## Locating the share of Al replaced by Ga at which YAl2N3 (Cmc2_1) attains a given lattice parameter c

The aim of this series is to determine at which share of Al replaced by Ga the lattice parameter c of YAl2N3 (Cmc2_1) reaches 5.275 Å, within 0.008 Å. Calculations with PET-OMat-S in UPET are used to answer this. Calculations can be carried out only at the following settings: 0, 25, 50, 75 and 100 %.

The initial run was made at 100 % and produced 5.309 Å. The first run used the setting at one end of the range, and its value came out too high. That leaves only the settings on one side, so 75 % is tried next. It gives 5.272 Å. The tolerance is met, and the search is accordingly closed. Between the runs, an interpolation places the exact value of 5.275 Å at about 77.0 %.